The question here is at which biaxial strain in the (001) plane the mean nearest-neighbour distance of Cu2GeSe3 (Imm2) reaches 2.377 Å, within 0.001 Å. We answer it with r2SCAN calculations in VASP. The calculations are restricted to the following settings: -1.5, -1, -0.5 and 0 %.

Starting at 0 %, we obtain 2.386 Å.

With the value too high, the choice of the next setting follows from the fact that stretching a crystal usually moves its atoms apart. Accordingly, -0.5 % is tried next, and it yields 2.383 Å.

Drawing a straight line through the two most recent points gives roughly -1.50 % for the target. The closest setting we can use is -1.5 %, and it yields 2.377 Å.

This is within the tolerance of the target, so the search ends here.